This page tracks a search: what biaxial strain in the (001) plane brings the band gap of Ba2TiSnO6 (Fm-3m) to 2.776 eV, to within 0.010 eV? The calculations use PBEsol in VASP. The workflow accepts only -0.8, 0, +0.8 and +1.6 % as settings, so the answer has to come from this list.

Our first run uses -0.8 % and returns 3.063 eV.
Our first run sits at an extreme setting, and its value comes out too high. Only settings on one side remain, so we try +0.8 % next, which gives 2.876 eV.
A straight line through the last two runs reaches the target at about +1.66 %. The nearest available setting is +1.6 %, which gives 2.770 eV.
That is close enough to the target of 2.776 eV, and the search ends.